**Finding the pressure that gives TaNb2VN4 (Pmm2) a chosen density**

For TaNb2VN4 (Pmm2) we are looking for the pressure that gives a density of 9.79 g/cm³, with a tolerance of 0.01 g/cm³. The calculations use PBEsol in VASP. The list of possible settings is short: 0, 3, 6 and 9 GPa. Nothing outside that list can be run.

We begin at 0 GPa, which gives 9.71 g/cm³.
The value so far is too low. We know that pressure raises the density, so the next setting should be on the side this points to. That is 6 GPa, and it gives 9.87 g/cm³.
A straight line through the last two runs reaches the target at about 3.0 GPa. The nearest setting we can use is 3 GPa, and it gives 9.79 g/cm³.
That is within the tolerance of the target, so the search ends here.